Target: a density of 4.026 g/cm³ for LaTiAl4 (P6/mmm), within 0.004 g/cm³, to be reached by adjusting the strain along [11-20] under uniaxial stress. Runs use r2SCAN+SOC in the unnamed plane-wave code. The settings open to us are limited to 0, +1.5, +3 and +4.5 %.

Run one is at 0 % and gives 4.053 g/cm³. Current result too high, and stretching a crystal usually lowers its density, so the search moves to +3 %. Result: 3.995 g/cm³. A straight line through the last two runs reaches the target at about +1.4 %. The nearest available setting is +1.5 %, which gives 4.024 g/cm³. Close enough to 4.026 g/cm³, and the search stops here.